# Which biaxial strain in the (0001) plane gives Hg2AsF (P-6m2) the in-plane stress we want

The question is at which biaxial strain in the (0001) plane the in-plane stress of Hg2AsF (P-6m2) reaches 0.865 GPa, within 0.200 GPa. I answered it with PBE calculations in SIESTA 5.4.2. The runs are limited to -1.5, -0.75, +0.75 and +1.5 %.

The first run, at -1.5 %, gives -1.826 GPa. Right now the value is too low. Since more stretching needs more tensile stress, I moved to +0.75 %. The value there is 0.971 GPa.

This one is within the tolerance. The search is finished. An interpolation between the runs places exactly 0.865 GPa near +0.665 %.